The task is to find a crystal with an effective hole mass of 0.15 mₑ, within 0.03 mₑ. There are 9 sheets that contain scandium to choose from. We calculate them one by one with PBE+D3(BJ) in VASP 6.6.1. The band gap of every candidate is known from earlier calculations. Here they are.

```
candidate              form  band gap (eV)
LaScTe3        single layer          0.795
Sc2Te3         single layer          0.406
ScBiSb2Te6     single layer          0.882
ScSb3Te4Se2    single layer          0.827
Sc2BiSbTe2Se4  single layer          1.334
ScCl3              4 layers          3.719
ScNbBr2N2      single layer          0.859
ScBiTe2S       single layer          0.872
ScBi2SbTe6     single layer          1.051
```

We choose the next candidate with a rule from earlier results. For sheets that contain scandium, the effective hole mass is mostly larger when the band gap is larger.

We begin with ScSb3Te4Se2 and obtain 0.71 mₑ.

The value is above the target. Next comes Sc2Te3, whose band gap is smaller at 0.406 eV. The result is 0.16 mₑ.

With this crystal the search is complete.